Picking a crystal by its band gap: a look at films that contain lithium

Among 12 films that contain lithium, we calculate the band gap of one candidate at a time with r2SCAN in the unnamed plane-wave code, looking for one within 0.2 eV of 3.1 eV.

Earlier calculations already give the mean nearest-neighbour distance of each candidate, as listed below.

| candidate | crystal structure | film | mean nearest-neighbour distance (Å) |
|---|---|---|---|
| Li3AlGa2Se3S3(010) | Cm | 16.5 Å | 2.41 |
| Li2PtSb(110) | F-43m | 18.0 Å | 2.65 |
| Li2GeO3(100) | Cmc2_1 | 4.8 Å | 1.78 |
| LiF(110) | rock salt | 15.6 Å | 1.95 |
| Li2SiO3(110) | Cmc2_1 | 9.2 Å | 1.68 |
| LiCu4As3S4(001) | – | 11 Å, Li at the surface | 2.23 |
| LiAgF4(001) | P2_1/c | 12.1 Å | 1.89 |
| Li2MgZrO4(100) | I-4m2 | 4.2 Å | 2.05 |
| Li2Se(111) | antifluorite | 17.4 Å | 2.57 |
| LiAlO2(11-20) | R-3m | 5.6 Å | 1.84 |
| Li2ScInO4(100) | I-4m2 | 10.6 Å | 2.11 |
| LiCu2F5(001) | Cmcm | 14.6 Å | 1.87 |

The choice is guided by a pattern seen earlier in films that contain lithium. Those whose mean nearest-neighbour distance is larger mostly have a smaller band gap.

The search begins with LiCu4As3S4(001), giving 0.2 eV. The result is below the target, so we turn to a crystal with a smaller mean nearest-neighbour distance, namely Li2GeO3(100) (1.78 Å), which gives 4.4 eV. The value lies above the target. A crystal with a larger mean nearest-neighbour distance should help, so LiF(110) (1.95 Å) is next, giving 7.0 eV. With LiF(110), the value moved away from the target rather than toward it. The mean nearest-neighbour distance is a guide, not the whole answer, so we carry on. To bring the value down, the next choice has a larger mean nearest-neighbour distance: Li2ScInO4(100), with 2.11 Å, giving 3.1 eV. That matches the target of 3.1 eV, so this crystal is the one the search was after.